**Matching a set density of states near the Fermi level within crystals of space group P4mm that contain tin**

Candidates: 11 crystals of space group P4mm that contain tin. Target: a density of states near the Fermi level of 0.57 states/eV per atom, within 0.01 states/eV per atom. Method PBE, code VASP 6.6.1, one candidate per run.

From earlier calculations, the mean nearest-neighbour distance values are as follows.

| candidate | mean nearest-neighbour distance (Å) |
|---|---|
| ZnCoNiSn | 2.6036 |
| CdCu2SnO4 | 2.0382 |
| HgSn2N2 | 2.2538 |
| BaZrNbSnO6 | 2.2073 |
| Zn4SnTe4Se | 2.8274 |
| ZnFeNiSn | 2.5996 |
| Zn2SnSbP | 2.7232 |
| SrZrIn3Sn3 | 3.2284 |
| AlCoRuSn | 2.6249 |
| BaZrIn3Sn3 | 3.2411 |
| CaZrIn3Sn3 | 3.2117 |

For crystals of space group P4mm that contain tin, previous results link a larger mean nearest-neighbour distance to a higher density of states near the Fermi level in most cases, which informs the next choice. Starting with Zn4SnTe4Se gives a density of states near the Fermi level of 0.34 states/eV per atom. The value is below the target, so BaZrIn3Sn3 comes next. Its mean nearest-neighbour distance, 3.2411 Å, is larger, and its result is 0.61 states/eV per atom. Linear estimate: mean nearest-neighbour distance about 3.1798 Å. Nearest remaining candidate: CaZrIn3Sn3, at 3.2117 Å. Result: 0.50 states/eV per atom. This is too low, so the next candidate has a larger mean nearest-neighbour distance: SrZrIn3Sn3, with 3.2284 Å. It gives 0.56 states/eV per atom. This meets the target: SrZrIn3Sn3, with 0.56 states/eV per atom.